The aim here is to find the biaxial strain in the (0001) plane at which TiTaC2 (R-3m) has a density of 9.567 g/cm³, to within 0.040 g/cm³. The runs were done with PET-OMat-S in UPET. Bear in mind that we can only look at -3, -1.5, 0, +1.5 and +3 %, since those are the settings for which runs can be done here.

A first calculation at 0 % yields 9.770 g/cm³.

The value so far is too high. Since stretching a crystal usually lowers its density, the next setting to try is +3 %, which gives 9.380 g/cm³.

From the last two runs, a linear estimate places the target at about +1.6 %. At +1.5 %, the closest available setting, the result is 9.576 g/cm³.

That is close enough to the target of 9.567 g/cm³, and the search ends.